At which thickness of a hydrogen-capped film with (001) faces does the minimum direct gap of Si (diamond) reach 2.04 eV, within 0.06 eV? This is determined by calculations with PW91 in GPAW 26.7.0. Relaxation of the structures had been done with PBEsol in advance. Calculations can be carried out at 5.4, 10.9, 16.3 and 21.7 Å and at no other settings.

The first run is made at 10.9 Å. Result: 1.20 eV.

Below target. To learn the direction, 21.7 Å is tried next: 0.81 eV.

Moving the other way, to 5.4 Å, a value of 2.03 eV is obtained.

The target of 2.04 eV is met at 5.4 Å (2.03 eV). Total: three runs.